We sought the strain along [0001] under uniaxial stress at which the maximum zone-centre phonon frequency without LO shift of Zn2TeSe (P3m1) reaches 197.07 cm⁻¹, within 0.90 cm⁻¹, using PBE calculations in GPAW 26.7.0. Runs are available at 0, +1, +2 and +3 % and at no other settings.

The initial setting of +3 % results in 185.29 cm⁻¹.

An undershoot at the very first run, which used the outermost setting, leaves a single direction open. Moving one step in that direction, to +1 %, gives 195.39 cm⁻¹.

The change is in the correct direction but too small. A run at 0 %, further along, gives 200.03 cm⁻¹.

Between the neighbouring settings 0 % and +1 % the result passes through the target of 197.07 cm⁻¹, but neither setting itself comes within the tolerance. The best available result is therefore that for +1 %, 195.39 cm⁻¹. On a linear interpolation, the target corresponds to about +0.6 %.

The following table gives every run mentioned above, in the sequence in which the runs were carried out.

```
strain (%)  max. phonon at Γ, no LO shift (cm⁻¹)
3                                         185.29
1                                         195.39
0                                         200.03
```